Using PBEsol in VASP, we search for the biaxial strain in the (001) plane that brings the electronic permittivity of Si3GeO8 (Immm) to 3.60, accepting any result within 0.01. We can run the calculation at -1.5, -0.75, 0, +0.75 and +1.5 %, but not at settings between these values.

The first run, at 0 %, gives 3.66. This is too high. A single run says nothing about which way the value moves, so we tried +1.5 % as well and got 3.73. Drawing a straight line through the last two results puts the target at roughly -1.29 %. The next run was therefore at -1.5 %, the nearest available setting, and gives 3.60. That result falls inside the tolerance, and the search ends after three runs.